The search seeks, among 10 crystals of space group C2/m, one with a band gap of 0.246 eV to within 0.050 eV, calculating each candidate in turn with optB86b-vdW in VASP 6.6.1. The calculations use structures relaxed earlier with r2SCAN+D3(BJ). Each candidate's mean atomic mass, known in advance, is given below.

| candidate | mean atomic mass (u) |
|---|---|
| NbTe2 | 116.04 |
| NbMoS4 | 52.85 |
| TiGeTe6 | 110.76 |
| H4C9N2O | 9.76 |
| AsPTe3 | 97.74 |
| TaSn3Se8 | 97.40 |
| PtSn2S6 | 69.43 |
| As2Te3 | 106.53 |
| InSbS | 89.55 |
| BiSbS3 | 85.38 |

The choice is guided by earlier results for crystals of space group C2/m, in which the band gap is mostly smaller where the mean atomic mass is higher. Calculation begins with BiSbS3, whose band gap is 0.939 eV. To lower the result, NbTe2, with a higher mean atomic mass of 116.04 u, is calculated next: 0.000 eV. From the last two results, a linear estimate gives a mean atomic mass of about 108.01 u. The closest candidate left is As2Te3 (106.53 u), which gives 0.427 eV. A straight line through the last two results puts the target at a mean atomic mass of about 110.56 u. Of those left, TiGeTe6 comes nearest (110.76 u) and gives 0.281 eV. This crystal meets the criterion, and the search concludes after four runs.